Goal: an effective hole mass of 0.26 mₑ, within 0.06 mₑ, among 14 crystals of space group Imm2. Candidates are run singly with PBE in CP2K. Before the calculations, each structure was relaxed with r2SCAN. Earlier calculations provide the following band gaps for the candidates.

| candidate | band gap (eV) |
|---|---|
| Al2GaAs3 | 1.411 |
| Hf2SiGeO8 | 2.537 |
| SrGe6N8 | 2.978 |
| CaGe6N8 | 2.996 |
| MgZn2Te3 | 1.504 |
| Zr2SiGeO8 | 2.402 |
| MgSc2SnO6 | 1.645 |
| Al2GaP3 | 1.623 |
| NaLaHf2O6 | 4.065 |
| BaSi6N8 | 3.320 |
| MgSc2PbO6 | 0.677 |
| SiGeSn2O8 | 1.753 |
| SrSi6N8 | 3.273 |
| Al2GaSb3 | 0.780 |

The choice is guided by earlier results for crystals of space group Imm2: where the band gap is larger, the effective hole mass is mostly larger as well.

Starting with SrSi6N8, the calculated effective hole mass is 1.53 mₑ. Al2GaAs3 follows, chosen for its smaller band gap of 1.411 eV. Result: 0.19 mₑ. Linear estimate: band gap near 1.508 eV. The nearest remaining candidate, MgZn2Te3 at 1.504 eV, gives 0.25 mₑ. The target is met within the tolerance, and this crystal ends the search.